For ZnSnP2 (I-42d), we search for the biaxial strain in the (001) plane that brings the minimum direct gap to 1.983 eV. A result within 0.003 eV counts as a match. The method is B3LYP, and the program is VASP 6.6.1. Before these calculations, the structures had been relaxed with a different method, PBEsol. Only the following settings are possible for the runs: -1, 0, +1 and +2 %.

The first run is at 0 %. It gives 1.976 eV.

That is too low. To find out which way to go, we make a second run at +1 %. The result is 1.885 eV.

The last step went the wrong way. So the next run is at −1 %, on the other side. It gives 1.984 eV.

This is within the tolerance of the target, so the search ends.

By interpolation between the runs, the exact target of 1.983 eV lies at about −0.88 %.

Here are all the runs, from first to last.

| strain (%) | minimum direct gap (eV) |
|---|---|
| 0 | 1.976 |
| 1 | 1.885 |
| −1 | 1.984 |